This record addresses the following question: which of 10 crystals that contain zinc has a formation energy of -0.5480 eV/atom, within 0.0600 eV/atom? The formation energy is calculated for one candidate at a time with SevenNet-0 in SevenNet. For reference, the mean nearest-neighbour distances of the candidates, taken from earlier calculations, are as follows.

| candidate | mean nearest-neighbour distance (Å) |
|---|---|
| MgZn2O3 (Cm) | 1.9959 |
| Sc2ZnN2F2 (F-43m) | 2.1600 |
| Zn2CdCuO4 (Pm) | 2.0126 |
| MgZnSiSe4 (C2/m) | 2.4048 |
| ZnSnPb6Te5Se3 (Amm2) | 3.0524 |
| Zn2TeS (P3m1) | 2.4584 |
| ZnBe2Cd2Te5 (R3m) | 2.5757 |
| Zn2SeS (P6_3mc) | 2.3921 |
| ZnCdCu2F8 (Cccm) | 1.9795 |
| CaZnO2 (R-3m) | 2.2712 |

The choice of candidate is guided by earlier results for crystals that contain zinc: where the mean nearest-neighbour distance is larger, the formation energy is mostly higher as well. For Zn2CdCuO4, the first crystal calculated, the formation energy is -1.0571 eV/atom. Too low, so the search moves to a larger mean nearest-neighbour distance. Sc2ZnN2F2, with 2.1600 Å, gives -1.9513 eV/atom. Contrary to the tendency assumed, Sc2ZnN2F2 gives a result further from the target. Other factors besides the mean nearest-neighbour distance evidently play a part. Since the result is below target, ZnSnPb6Te5Se3 is chosen for its larger mean nearest-neighbour distance of 3.0524 Å. It gives -0.4298 eV/atom. To bring the result down, a crystal with a smaller mean nearest-neighbour distance is chosen, namely ZnBe2Cd2Te5 at 2.5757 Å, and it yields -0.3872 eV/atom. Against the guiding tendency, the value for ZnBe2Cd2Te5 is further from the target. The search continues, taking this into account, since the mean nearest-neighbour distance is not decisive on its own. As the result exceeds the target, the next candidate should have a smaller mean nearest-neighbour distance. Zn2TeS, with 2.4584 Å, yields -0.5753 eV/atom. The search therefore ends with this crystal, having required five runs in total.